Determination of the pressure that sets the mean nearest-neighbour distance of LaPd3B (Pm-3m)

Target: a mean nearest-neighbour distance of 2.361 Å for LaPd3B (Pm-3m), within 0.004 Å. Variable: pressure. Method: r2SCAN in GPAW. Only the settings 0, 4, 8 and 16 GPa are accessible to the calculations.

At 0 GPa, the first calculation yields 2.381 Å. The current value is too high. Since pressure usually brings the atoms closer together, the next run moves to 4 GPa, which gives 2.359 Å. With this result inside the tolerance of the target, the search is complete. Between the runs, the interpolated setting for exactly 2.361 Å is about 3.64 GPa.